**Searching crystals that contain gallium for a wanted band gap**

We have 15 crystals that contain gallium. We want one with a band gap of 1.3 eV, give or take 0.1 eV. Each candidate is calculated in turn with PBEsol in VASP 6.6.1. The following table lists the mean nearest-neighbour distance of the candidates. All values come from earlier calculations.

| candidate | mean nearest-neighbour distance (Å) |
|---|---|
| Sc4GaN5 (R-3m) | 2.21 |
| AlGaAg2Te4 (Pc) | 2.66 |
| Sc4AlGa2InN8 (P2/m) | 2.13 |
| AlGaCu (Fmmm) | 2.53 |
| Al3Ga2N5 (R3m) | 1.90 |
| GaBSbP3 (P3m1) | 2.20 |
| Ba2TaGaO6 (Fm-3m) | 2.17 |
| Ga3AlN4 (R-3m) | 2.08 |
| Ta4GaSe8 (F-43m) | 2.49 |
| GaInAs2 (Pm) | 2.51 |
| AlGa4AsP4 (R3m) | 2.36 |
| AlGaHgS4 (P2) | 2.31 |
| Al3GaSb2As2 (R3m) | 2.52 |
| AlGaPt10P2 (Pmmm) | 2.52 |
| Ta3Ga2Mo3C4 (P3m1) | 2.24 |

We know something from earlier results. In crystals that contain gallium, the band gap is mostly smaller when the mean nearest-neighbour distance is larger. The search uses this.

1. The first candidate is Ta4GaSe8. Its band gap comes out as 0.0 eV.
2. The result is too low. Ta3Ga2Mo3C4 has a smaller mean nearest-neighbour distance, namely 2.24 Å. It comes out at 0.0 eV.
3. The last result is too low. So the next candidate has a smaller mean nearest-neighbour distance: Ga3AlN4, at 2.08 Å. It gives 1.3 eV.

That crystal meets the target of 1.3 eV. The search ends after three runs.